# Search over biaxial strain in the (0001) plane for a target density of Ni3PtRu3Ge4 (P3m1)

This search looks for the biaxial strain in the (0001) plane at which Ni3PtRu3Ge4 (P3m1) reaches a density of 10.752 g/cm³, within 0.009 g/cm³. I ran the calculations with PBEsol in VASP 6.6.1. I can only run calculations at the following settings: -2.25, -1.5, -0.75 and 0 %.

At -0.75 %, the first result was 10.690 g/cm³. At this point the result is too low. I know that stretching a crystal usually lowers its density, so the next setting to try is -1.5 %. It gave 10.751 g/cm³. The result lies within the tolerance of the target, so no further runs are needed.